Finding the strain along [111] under uniaxial stress that gives HgF2 (fluorite) a target band gap

Here we search for the strain along [111] under uniaxial stress that brings the band gap of HgF2 (fluorite) to 2.933 eV within 0.006 eV, using HSE06@PBE in GPAW 26.7.0. Keep in mind that the structures were not relaxed with the same method: the relaxation was done with r2SCAN. We can only run the calculation at the following settings: -2.4, -1.6, -0.8 and 0 %.

At 0 %, the starting point, the result is 2.970 eV.
The first run used a setting at one end of the range, and its value came out too high. That leaves only settings on one side, so the next run uses -1.6 %, which gives 2.897 eV.
Drawing a straight line through the last two points, we expect the target at about -0.81 %. At -0.8 %, the nearest setting we can use, the result is 2.935 eV.
Since this lies within the tolerance, we stop here.